Calculations with PET-OMat-S in UPET are used to find, among 9 crystals that contain sulfur, one whose mean nearest-neighbour distance equals 2.115 Å within 0.020 Å. One candidate is calculated at a time. The candidates and their known mean atomic mass are as follows.

<table>
<tr><th>candidate</th><th>mean atomic mass (u)</th></tr>
<tr><td>In2CdS4 (I-42m)</td><td>67.18</td></tr>
<tr><td>LiInS2 (I-42d)</td><td>46.47</td></tr>
<tr><td>Cd4SnSe3S2 (R-3m)</td><td>86.94</td></tr>
<tr><td>Nb2Mo2Se5S (Pm)</td><td>80.46</td></tr>
<tr><td>Pd4S (P-42_1c)</td><td>91.55</td></tr>
<tr><td>Zr2Pb3S7 (I4/mmm)</td><td>85.71</td></tr>
<tr><td>MgGa2Se2S2 (C2)</td><td>55.12</td></tr>
<tr><td>KNaH2S2 (Pm)</td><td>21.37</td></tr>
<tr><td>Ga4Ag4TeSeS6 (P1)</td><td>69.33</td></tr>
</table>

Among crystals that contain sulfur, a higher mean atomic mass has mostly gone with a larger mean nearest-neighbour distance in earlier results, and the search uses this as a guide.

For In2CdS4, the first crystal calculated, the mean nearest-neighbour distance is 2.515 Å.

To bring the result down, a crystal with a lower mean atomic mass is chosen, namely KNaH2S2 at 21.37 u, and it yields 1.861 Å.

On a straight line through the last two points, the target corresponds to a mean atomic mass of approximately 39.16 u. The nearest remaining crystal, LiInS2 (46.47 u), gives 2.465 Å.

After three runs, the search is complete and has not found the wanted crystal. The interval from 21.37 u to 46.47 u is where its mean atomic mass is expected to lie, judging by the results so far and the search rule, yet no remaining candidate falls inside it. The value closest to the aim of 2.115 Å was 1.861 Å, obtained for KNaH2S2.